Setting the maximum zone-centre phonon frequency without LO shift of SrCaNF (R3m) through the biaxial strain in the (0001) plane

The question is at which biaxial strain in the (0001) plane the maximum zone-centre phonon frequency without LO shift of SrCaNF (R3m) reaches 447 cm⁻¹, within 1 cm⁻¹. It is answered by calculations with PBEsol in VASP 6.6.1. At settings other than -0.5, 0, +0.5 and +1 %, no runs could be done.

The search begins at 0 %, where the result is 453 cm⁻¹. The value lies above the target. To establish the direction of change, a further run is made at +1 %, which yields 442 cm⁻¹. A straight line through the last two runs reaches the target at about +0.55 %. The nearest available setting is +0.5 %, which gives 447 cm⁻¹. With this value the tolerance is met, and the search is complete.

All runs of this section are collected in the following table in chronological order.

\begin{tabular}{lr}
\hline
strain (\%) & max. phonon at Γ, no LO shift (cm⁻¹) \\
\hline
0 & 453 \\
1 & 442 \\
0.5 & 447 \\
\hline
\end{tabular}